At which biaxial strain in the (001) plane does SrSiGePbO6 (Pmmm) reach a density of 7.9 g/cm³, within 0.1 g/cm³? We determine this by PET-OMAD-S calculations with UPET. Keep in mind that calculations are possible at -1.5, 0, +1.5 and +3 % and at no other settings.

Run 1 is made at 0 %. Result: 7.7 g/cm³.

Known from physics: stretching a crystal usually lowers its density. With the current value too low, the search moves to -1.5 % and obtains 7.9 g/cm³. That is close enough to the target, and no further run is needed.